**Finding the shear strain ε_xy that gives Mo (bcc) a chosen energy above the undeformed crystal**

The energy above the undeformed crystal of Mo (bcc) is to be brought to 8.1 meV/atom, within 0.4 meV/atom, by varying the shear strain ε_xy. Each run is a PBE calculation in the unnamed code. Runs are possible only at the following settings: +0.29, +0.57, +0.86, +1.14, +1.43, +1.71 and +2 %.

At +1.14 % the first run gives 2.5 meV/atom.

+1.43 % is chosen next, because the value is too low and the energy rises as the crystal is deformed further. It gives 4.0 meV/atom.

The change was in the right direction but too small, so the next run is further on, at +1.71 %. It gives 5.7 meV/atom.

The step helped but did not reach the target. A run further on, at +2 %, yields 7.8 meV/atom.

This lies within the tolerance of the target, so no further run is needed. Total: four runs.